Selecting from crystals of three elements a crystal with a wanted elastic constant C11

Which of these 11 crystals of three elements reaches an elastic constant C11 of 682 GPa, within 20 GPa? Candidates are calculated singly with MACE-MPA-0 in MACE 0.3.16.

Start from volume per atom, known for each candidate from earlier calculations.

| candidate | volume per atom (Å³) |
|---|---|
| Fe4Ni7Pt5 (P-4m2) | 12.9 |
| Mg2SiO4 (spinel) | 9.8 |
| GaTlP2 (R3m) | 24.2 |
| LuYAu6 (R-3m) | 20.2 |
| La2MgPb (P6_3/mmc) | 31.8 |
| AlGaIr2 (P4/mmm) | 13.9 |
| ScTaO4 (I4_1md) | 12.2 |
| TaV3C4 (Pm-3m) | 9.6 |
| HfCr3N4 (Pm-3m) | 9.7 |
| FePdIr6 (P4/mmm) | 14.3 |
| Hg2SeS (R-3m) | 23.3 |

Earlier results for crystals of three elements show that a larger volume per atom mostly goes with a lower elastic constant C11. This guides the choice.

We start with GaTlP2: 97 GPa.

This is too low, so a crystal with a smaller volume per atom comes next: HfCr3N4, with a volume per atom of 9.7 Å³. It gives 410 GPa.

To bring the value up, we choose a smaller volume per atom. TaV3C4 has 9.6 Å³ and gives 675 GPa.

Its value matches 682 GPa within the tolerance, so this is the crystal looked for.